What biaxial strain in the (11-20) plane puts the band gap of MoSe2 (P6_3/mmc) at 0.84 eV? Within 0.01 eV is good enough. We try settings one by one with rVV10 in the unnamed code. Runs are possible at -1.5, 0, +1.5 and +3 %. That's the full list.

First run: 0 %. Result: 0.79 eV. We're below the target. Which way to move? One run can't say. So we try +1.5 %, and get 0.84 eV. This one is within the tolerance. So we are finished. It took two runs.